Target: a band gap of 2.42 eV for WMoO6 (single layer), within 0.01 eV. Setting varied: strain along a shortest lattice vector under uniaxial stress. Method: HSE06 in VASP 6.6.1. Before these calculations, all structures had been relaxed with PBE. The data set covers 0, +0.5, +1 and +1.5 % and no other settings.

First run: at 0 %, 2.48 eV.

At the end setting of the first run, the value was too high. So the search can only move one way. +1 % comes next, with a result of 2.36 eV.

A straight line through the last two runs reaches the target at about +0.50 %. The nearest available setting is +0.5 %. It gives 2.42 eV.

This is within the tolerance. The search ends here.